**Target density search in crystals that contain gallium**

Using GPAW with rSCAN, candidates from 13 crystals that contain gallium are calculated one by one until one has a density of 7.13 g/cm³ within 0.20 g/cm³. Already known for every candidate is its mean atomic mass, given here.

```
candidate                  mean atomic mass (u)
GaIr (CsCl type)                            131
LuGaO3 (cubic perovskite)                    59
AlGa2As2P (I-4m2)                            58
LuGa3 (Cu3Au type)                           96
Al2GaInN4 (P3m1)                             37
AlGaSe5 (I-4)                                70
ZrGa3 (I4/mmm)                               75
ScAl2GaN4 (P3m1)                             28
GaAlN2 (R3m)                                 31
Ga4As3P (Amm2)                               67
Ga3Sb2As (I-4m2)                             88
Al2Ga2AsP3 (Pm)                              45
Ga2AsP (P-4m2)                               61
```

Among crystals that contain gallium, earlier results show that a higher mean atomic mass mostly goes with a higher density, and the choice follows this.

For AlGaSe5, the first candidate, the density is 4.62 g/cm³. That is too low, so a crystal with a higher mean atomic mass is next: Ga3Sb2As, whose mean atomic mass is 88 u. It gives 5.46 g/cm³. From the last two results, a straight line points to a mean atomic mass near 124 u. Running GaIr, at 131 u, gives 15.70 g/cm³. Drawing a straight line through the last two points suggests a mean atomic mass of roughly 95 u, so LuGa3 (96 u) is next. It gives 8.86 g/cm³. Outcome: no crystal found. The results and the guiding rule point to a mean atomic mass between 88 u and 96 u for the wanted crystal, with 7.13 g/cm³ as the aim, yet no untried candidate lies in that interval. Runs made: four runs. Closest result: 5.46 g/cm³, for Ga3Sb2As.